Target: a band gap of 4.268 eV, within 0.200 eV, among 15 crystals of space group Pm. Each candidate is calculated in turn using PBE in CP2K. Structures come from an earlier relaxation with PBEsol.

The table gives the known mean atomic mass for every candidate.

| candidate | mean atomic mass (u) |
|---|---|
| Ti3PtSi4 | 56 |
| AlGaPN | 35 |
| CuAg2Sn | 99 |
| Al3BN4 | 18 |
| Sn4TeSeS2 | 93 |
| Zr2TiPb3O9 | 66 |
| Ti2NiPdSi4 | 47 |
| Ni4Pt4Si5Ge3 | 86 |
| LiSc2NbO6 | 29 |
| MgZn3Se4 | 67 |
| Pb3C | 158 |
| YAl3Ga3InN8 | 38 |
| NbW2MoSi6Ge2 | 73 |
| Si3Ge2SnN8 | 33 |
| BaCaTi2O6 | 37 |

Earlier results for crystals of space group Pm show that those with a higher mean atomic mass mostly have a smaller band gap, which guides the choice.

Starting with LiSc2NbO6, the calculated band gap is 3.758 eV. That is too low. The next candidate has a lower mean atomic mass: Al3BN4 (18 u), which gives 4.329 eV. The search ends with this crystal, which meets the target after two runs.